At which biaxial strain in the plane normal to [001] does the minimum direct gap of KNbO3 (cubic perovskite) come to 2.65 eV, within 0.01 eV? We answer this with r2SCAN calculations in the unnamed code. We can run the calculation at -0.99, 0, +0.66 and +1.98 %, and at no other setting.

First run: at 0 %, the value is 2.63 eV. The value is too low. With one run, the direction is unclear. We add a run at +1.98 %, with result 2.53 eV. The last step went the wrong way. So the next run is at -0.99 %, on the other side. It gives 2.65 eV. The result is close enough to 2.65 eV. No further run is needed.